Selecting one of the crystals of space group C2 by its band gap

Which of 12 crystals of space group C2 reaches a band gap of 3.50 eV, within 0.20 eV? To answer this, I computed the band gap of one candidate at a time with AM05 in SIESTA 5.4.2. The structures used here had been relaxed with PBEsol in advance.

For all candidates the mean atomic mass is available beforehand. I list it in the following table.

<table>
<tr><th>candidate</th><th>mean atomic mass (u)</th></tr>
<tr><td>Cd2Ge2BiAs2P</td><td>94.98</td></tr>
<tr><td>Si2GeO6</td><td>24.98</td></tr>
<tr><td>SiSnSe4</td><td>77.11</td></tr>
<tr><td>Zr3Hf2VN6</td><td>63.80</td></tr>
<tr><td>Si2CO6</td><td>18.24</td></tr>
<tr><td>Ga3In2As5</td><td>81.34</td></tr>
<tr><td>Cd2Ge2Bi3P</td><td>128.50</td></tr>
<tr><td>Sc2GeTe2Se2</td><td>82.24</td></tr>
<tr><td>Si2SnO6</td><td>30.10</td></tr>
<tr><td>Zr3Hf2AlN6</td><td>61.81</td></tr>
<tr><td>Zr6Hf4VAlN12</td><td>62.80</td></tr>
<tr><td>ZrSi2O6</td><td>27.04</td></tr>
</table>

Within crystals of space group C2, earlier calculations show that the band gap mostly moves against the mean atomic mass, such that a higher mean atomic mass means a smaller band gap. The search followed this trend.

I began with Ga3In2As5 and found a band gap of 0.15 eV. This is too low, so I turned to a crystal with a lower mean atomic mass: Si2SnO6, whose mean atomic mass is 30.10 u. It gave 3.36 eV. This agrees with 3.50 eV within the tolerance, so no further candidates needed to be examined.